### Target density for C (diamond): a search over biaxial strain in the (001) plane

The aim of this search is to find the biaxial strain in the (001) plane at which the density of C (diamond) reaches 3.600 g/cm³, within 0.010 g/cm³. Each setting is checked by a calculation with LDA in VASP 6.6.1. Calculations are limited to a fixed set of settings, namely -2.4, -1.2, 0, +1.2 and +2.4 %.

At -1.2 %, the starting point, the result is 3.680 g/cm³.

It is known that stretching a crystal usually lowers its density. With the value so far too high, the workflow continues on the side this indicates and calculates 0 %, which yields 3.605 g/cm³. The result is within the tolerance, so the workflow accepts it and stops the search.